Among 13 crystals of four elements, we calculate the Young's modulus of one candidate at a time with SevenNet-0 in SevenNet 0.13.0, looking for one within 6 GPa of 33 GPa. We can start from earlier results, which give the following values of formation energy for the candidates.

```
candidate	structure	formation energy (eV/atom)
KTlSnF6	P3m1	-2.4816
BaCo2AsP	I4mm	-0.7793
SrTi2PbO6	Pmm2	-2.7722
LuScAl2S6	P2_1/c	-1.3903
Ti3Pt3Si2Ge	P-6	-0.9298
ScMn2AlAs	I4mm	-0.4494
Lu2VAsS8	I-4m2	-0.9059
ZnBeHg2Te4	Pmm2	-0.2891
Al2Ga2SnO8	C2/m	-2.2813
K2TaNbS6	P4/mmm	-0.9423
Lu2AlGaO6	C2/m	-2.9717
SrHf2PbO6	Amm2	-3.0172
GePbB2O6	R-3	-1.9983
```

The choice is guided by a pattern seen earlier in crystals of four elements. Those whose formation energy is higher mostly have a lower Young's modulus. The first candidate is K2TaNbS6, with a Young's modulus of 87 GPa. That is too high, so the next pick has a higher formation energy: ZnBeHg2Te4, at -0.2891 eV/atom. It gives 33 GPa. This crystal fits the target of 33 GPa, and the search ends here.